Calculations with r2SCAN in the unnamed plane-wave code, carried out for one candidate at a time, are used to find which of 9 single layers that contain sulfur has an electron affinity of 3.41 eV within 0.07 eV. All structures had been relaxed with PBE prior to the calculations reported here.

Earlier calculations give the band gap of each candidate, as listed in the following table.

```json
[
  {"candidate": "FeAu2SiS4", "band gap (eV)": 0.8},
  {"candidate": "Hf4PtTeSeS8", "band gap (eV)": 0.5},
  {"candidate": "HfSn2SeS5", "band gap (eV)": 0.9},
  {"candidate": "Sc4Te4SeS", "band gap (eV)": 0.6},
  {"candidate": "MgAu2SiS4", "band gap (eV)": 2.3},
  {"candidate": "Hf4Se7S", "band gap (eV)": 1.0},
  {"candidate": "Au2HgSiS4", "band gap (eV)": 1.2},
  {"candidate": "ZnAu2SiS4", "band gap (eV)": 2.1},
  {"candidate": "Zr4Se7S", "band gap (eV)": 0.8}
]
```

Earlier calculations on single layers that contain sulfur indicate that band gap and electron affinity mostly move in opposite directions: a larger band gap usually accompanies a smaller electron affinity. The candidates are chosen accordingly.

1. For the first candidate, FeAu2SiS4, the calculation gives 4.45 eV.
2. A result above the target calls for a crystal with a larger band gap. The next candidate, ZnAu2SiS4 (2.1 eV), gives 3.43 eV.

This crystal is therefore the one sought, and the search ends.